Using PBEsol in GPAW 26.7.0, I searched for the pressure at which Ta2NbCo9 (P4/mmm) has a density of 11.96 g/cm³, within 0.03 g/cm³. I can only run the calculation at the following settings: 0, 5, 10 and 15 GPa.

I started at 0 GPa, which gives 11.74 g/cm³.
The current value is too low. From physics, pressure raises the density. The next setting is therefore 5 GPa, and there the value is 11.95 g/cm³.
I accepted this value, since it lies within the tolerance, and made no further runs.